## The shear strain between [11-20] and [1-100] at which Ta5W5N12 (P321) reaches a given mean nearest-neighbour distance

This part of the data set asks at which shear strain between [11-20] and [1-100] the mean nearest-neighbour distance of Ta5W5N12 (P321) reaches 2.085 Å, within 0.001 Å. The answer comes from calculations with PBEsol in the unnamed code. Calculations exist at 0, +1.5, +3 and +4.5 %. Settings in between were not run.

Starting at 0 %, the calculation gives 2.102 Å.
The search started at one end of the available settings. That first value is too high, so the remaining candidates all lie on one side, and +3 % comes next. Its result is 2.088 Å.
The result came closer to the target but did not reach it, so the search continues to +4.5 %. There the result is 2.085 Å.
The result is within the tolerance, so the search stops here.